At which strain along [0001] under uniaxial stress does ZnS (wurtzite) have a volume per atom of 19.323 Å³? A deviation of up to 0.010 Å³ is accepted. The search uses PBEsol calculations run in Quantum ESPRESSO 7.5. Runs are possible only at the following settings: 0, +0.8, +1.6 and +2.4 %.

A first run at 0 % gives 19.171 Å³.

Status: the value is too low. Known relation: stretching a crystal usually gives it more volume. Next setting: +0.8 %. Result: 19.248 Å³.

Drawing a straight line through the last two runs puts the target at about +1.58 %. The run is made at +1.6 %, as close as possible. It gives 19.328 Å³.

The tolerance is met. The search concludes with three runs in total.